### Tuning the lattice parameter a of Si2GeC (Cm) by pressure

At which pressure does Si2GeC (Cm) have a lattice parameter a of 12.4016 Å? Tolerance 0.0300 Å. Runs use PBEsol in GPAW 26.7.0. We can compute at 0, 4, 8 and 16 GPa and at no other settings.

At 0 GPa the value is 12.5979 Å. Value too high at this point. Pressure usually shortens the lattice parameters, so we try 8 GPa next. The run gives 12.3198 Å. By a straight line through the last two points, the target lies at about 5.6 GPa. The run at 4 GPa, the closest setting available, gives 12.4536 Å. 4 GPa and 8 GPa are neighbours, and the target of 12.4016 Å falls between their results. Neither is close enough. The search ends without a match. Best is 4 GPa, at 12.4536 Å. Linear interpolation gives about 5.6 GPa for the target.

All runs so far, in the order they were made:

```
pressure (GPa)    a (Å)
0               12.5979
8               12.3198
4               12.4536
```